**The minimum direct gap of crystals that contain tin and the search for a target value**

The question in this part is which of 12 crystals that contain tin has a minimum direct gap of 3.913 eV, within 0.100 eV, where the minimum direct gap is calculated for one candidate at a time with revPBE in FLEUR. All calculations were done on structures that had previously been relaxed with PBE.

The mean atomic mass of every candidate is already known and is listed in the table below.

```
candidate           structure  mean atomic mass (u)
Li2SnF6                 P-31m                    27
Sr2ZrSnO6                Amm2                    48
BaSnO3       cubic perovskite                    61
Ge2Sn2Te3Se                Cm                   106
BaSn2PbO6              P4/mmm                    68
HfSn3S8                  R-3m                    66
CaSnO3       cubic perovskite                    41
Ca2ZrSnO6              P4/mmm                    39
TaAlSn2O6              P4/mmm                    54
KLaSn2O6               P4/mmm                    51
MgCdSn2O6                  R3                    47
Cs2SnI6                 Fm-3m                   127
```

Among crystals that contain tin, previous results suggest that when the mean atomic mass is higher, the minimum direct gap is mostly smaller, so this relation was used to select candidates. The search begins with KLaSn2O6, for which the calculation gives 1.827 eV. As this is too low, a crystal with a lower mean atomic mass was needed, so Li2SnF6 (mean atomic mass of 27 u) came next and gave 5.234 eV. The last two results give a straight line that reaches the target at a mean atomic mass of roughly 36 u, and Ca2ZrSnO6, whose mean atomic mass of 39 u is nearest among those left, gives 2.978 eV. After three runs, the search ends without a match. Judging from the results so far and the rule that guided the search, the crystal we are looking for should have a mean atomic mass between 27 u and 39 u, yet none of the candidates still untried falls in that range. The closest result came from Ca2ZrSnO6, with 2.978 eV.